Exercise: at which biaxial strain in the (0001) plane does the mean nearest-neighbour distance of Zr2CN (R-3m) reach 2.3112 Å, within 0.0010 Å? We answer this with calculations using PBEsol in VASP. The allowed settings are -1, -0.5, 0, +0.5 and +1 %. We cannot run a calculation at any other setting.

We start at +1 %. The result is 2.3164 Å.

We have a value that is too high. It is known that stretching a crystal usually moves its atoms apart. This points to +0.5 % as the next setting. That run gives 2.3109 Å.

This meets the target of 2.3112 Å within the tolerance. The search took two runs.